This search goes through 16 crystals that contain iron until one reaches a bulk modulus of 250.24 GPa within 7.00 GPa. Calculations use PET-OMat-S in UPET, one candidate at a time. Known values of volume per atom from earlier calculations are collected here for all candidates.

```
candidate      structure  volume per atom (Å³)
CrFeBAs           Pmn2_1                11.283
FeNi6Pt             R-3m                11.587
FeCoNi4B6             Cm                 7.954
FeCoPt2             Cmmm                13.755
Fe3Co2              Fmmm                11.435
Fe7Co               Pmmm                10.626
MnFe3Co2          P4/mmm                11.350
FeNiAu2           P4/mmm                14.785
Fe3Ni5              P2/m                10.451
FeCo8Se3S5          I4mm                14.876
FeMoGe             P-62m                13.683
VFeP        half-Heusler                12.625
MnFeNi9Pd           Amm2                11.430
MnFeB8              P2/m                 7.199
NbFeO4              Cmmm                11.624
FeCoNiPd            P31m                12.201
```

Previous results for crystals that contain iron show volume per atom and bulk modulus moving in opposite directions in most cases, with a larger volume per atom usually paired with a lower bulk modulus. This guides the selection.

We start with FeMoGe. Its bulk modulus comes out as 162.61 GPa. The result is below the target. We move to a smaller volume per atom and try Fe7Co (10.626 Å³), which gives 35.82 GPa. Fe7Co goes against the rule of thumb: its result is further from the target, so other factors besides the volume per atom matter. Since the value is too low, we choose MnFeB8, whose volume per atom is smaller at 7.199 Å³. The result is 256.17 GPa. The search therefore ends here, with this crystal as the one sought.